The aim is to find the biaxial strain in the (0001) plane at which W4Se7S (P3m1) has a mean nearest-neighbour distance of 2.5275 Å, within 0.0010 Å. The runs were made with rev-vdW-DF2 in VASP. The choice is limited to 0, +0.8, +1.6 and +2.4 %, since these are the only settings at which runs can be made.

The first run, at 0 %, gives 2.5252 Å. Here the value is too low, and stretching a crystal usually moves its atoms apart. This points to +1.6 % as the next setting, which yields 2.5356 Å. Since the results at 0 % and +1.6 % are on opposite sides of the target, a run at +0.8 %, which lies in between, follows. It gives 2.5303 Å. The search ends without a match. The target, 2.5275 Å, lies between the results of the neighbouring settings 0 % and +0.8 %, and both miss it by more than the tolerance. The nearest is 0 % at 2.5252 Å, and linear interpolation places the target near +0.36 %.